The minimum direct gap of WS2 (P6_3/mmc) should come to 2.13 eV, within 0.03 eV. Runs with LDA in FLEUR search for the biaxial strain in the (0001) plane that gives it. All crystal structures had been relaxed with another method, PBE+D3(BJ), before these runs. Runs are possible only at -2, -1, 0, +1 and +2 %.

The search starts at -1 %, which gives 1.95 eV.

The result is too low. To find the direction, a second run is made at -2 %, which gives 2.11 eV.

With this result inside the tolerance, the search is complete.